For CsKH2F4 (I422), the biaxial strain in the (001) plane is sought at which the volume per atom equals 16.37 Å³ within 0.03 Å³. All runs use PBEsol in Quantum ESPRESSO. Runs exist for -1.5, -0.75, 0, +0.75 and +1.5 % only.

At +0.75 %, the starting point, the result is 16.20 Å³. So far the result is too low, and stretching a crystal usually gives it more volume. The search therefore moves to +1.5 %, which gives 16.36 Å³. With that, the result lies within the tolerance, and the search stops after two runs.